### Finding the biaxial strain in the (100) plane that gives NiPtIr2Si4 (Pm) a target volume per atom

This search asks at which biaxial strain in the (100) plane the volume per atom of NiPtIr2Si4 (Pm) reaches 13.25 Å³, within 0.02 Å³. AM05 calculations in VASP 6.6.1 answer it. The data set contains runs at -3, -2, -1 and 0 % only.

We start at 0 % and obtain 13.73 Å³. So far the result is too high. Because stretching a crystal usually gives it more volume, the next run uses -2 % and obtains 13.40 Å³.

The last two runs, joined by a straight line, point to about -2.9 %. The closest available setting, -3 %, gives 13.25 Å³. This value falls within the tolerance of the target, so the search ends here after three runs.